**Finding the biaxial strain in the (001) plane that gives Al2SnO5 (Cmcm) a chosen volume per atom**

At which biaxial strain in the (001) plane does the volume per atom of Al2SnO5 (Cmcm) reach 10.89 Å³, within 0.01 Å³? Calculations with rigid-ion Morse in LAMMPS 22 Jul 2025 answer this. The choice is limited to -0.8, 0, +0.8 and +1.6 %, since these are the only settings at which runs can be made.

Starting at 0 %, the calculation gives 10.79 Å³. Here the value is too low, and stretching a crystal usually gives it more volume. This points to +1.6 % as the next setting, which yields 10.97 Å³.

Drawing a straight line through the two latest points puts the target at roughly +0.89 %. At +0.8 %, the nearest available setting, the result is 10.88 Å³. This is within the tolerance of the target, so the search ends after three runs.